# The bulk modulus of crystals that contain germanium: a targeted search

The aim is to find, among 10 crystals that contain germanium, a crystal whose bulk modulus is 57 GPa to within 2 GPa. Candidates were calculated one after another using LDA in CP2K. Earlier calculations provide the mean nearest-neighbour distance for every candidate, as given in the following table.

| candidate | mean nearest-neighbour distance (Å) |
|---|---|
| Zn2SiGeP4 (I-4) | 2.2711 |
| ZrGeTe (P4/nmm) | 2.8229 |
| Ge2SeS (R-3m) | 2.6848 |
| SiGe (Imm2) | 2.3647 |
| GePb3 (P2/m) | 2.9565 |
| Si5Ge (P3m1) | 2.3376 |
| SiGe (zinc blende) | 2.3735 |
| GeSe2 (CdI2 type) | 2.5450 |
| Ge2TeSe (P4/mmm) | 2.8564 |
| Si3Ge3Sn2 (P3m1) | 2.4418 |

The selection is guided by earlier results for crystals that contain germanium: in these, a larger mean nearest-neighbour distance mostly goes with a lower bulk modulus.

The first candidate is Zn2SiGeP4, whose bulk modulus comes out as 93 GPa. To lower the result, a candidate with a larger mean nearest-neighbour distance is needed. Ge2SeS, at 2.6848 Å, gives 72 GPa. The next candidate is Ge2TeSe, selected for its larger mean nearest-neighbour distance of 2.8564 Å, since the previous value was too high. Its result is 63 GPa. As the result exceeds the target, the search moves to a larger mean nearest-neighbour distance. The next candidate, GePb3 (2.9565 Å), yields 49 GPa. With four runs completed, the search is closed without a result. The wanted crystal is expected to have a mean nearest-neighbour distance somewhere between 2.8564 Å and 2.9565 Å, according to the results and the rule followed throughout, and no untried candidate meets this condition. The closest value was 63 GPa, found for Ge2TeSe.